### Tuning the biaxial strain in the (11-20) plane to reach a chosen volume per atom in TaNbAg2O6 (R3)

Which biaxial strain in the (11-20) plane brings the volume per atom of TaNbAg2O6 (R3) to 12.06 Å³? We accept anything within 0.01 Å³. To find out, we run PBEsol in the unnamed plane-wave code. Nothing between the listed points is computed. The available settings are 0, +0.8, +1.6 and +2.4 %.

The first run is at 0 %. It gives 11.98 Å³. Right now we are too low. From physics, stretching a crystal usually gives it more volume. So the next run should use +1.6 %. That run gives 12.15 Å³. Use the last two points for a linear estimate. That gives about +0.75 %. The available setting nearest to it is +0.8 %, with 12.06 Å³. This meets the target 12.06 Å³ within the tolerance. No more runs are needed.

Here are all the runs from above, in the order they were made.

| strain (%) | volume per atom (Å³) |
|---|---|
| 0 | 11.98 |
| 1.6 | 12.15 |
| 0.8 | 12.06 |